To determine the strain along [110] under uniaxial stress at which NaLaTi2O6 (P4/mmm) attains a volume per atom of 11.472 Å³, within 0.009 Å³, a series of PBEsol calculations was carried out in Quantum ESPRESSO. Calculations are available only at -1.6, -0.8, 0, +0.8 and +1.6 %, so the search is confined to these settings.

A first run at 0 % produces 11.509 Å³.
Because stretching a crystal usually gives it more volume, a result that is too high points to the side of the range where -1.6 % lies, and the run at that setting gave 11.426 Å³.
A linear estimate based on the two most recent runs places the target near -0.71 %, so the next calculation is made at -0.8 %, the closest available setting. It yields 11.467 Å³.
This is close enough to the target of 11.472 Å³, and the search ended after three runs.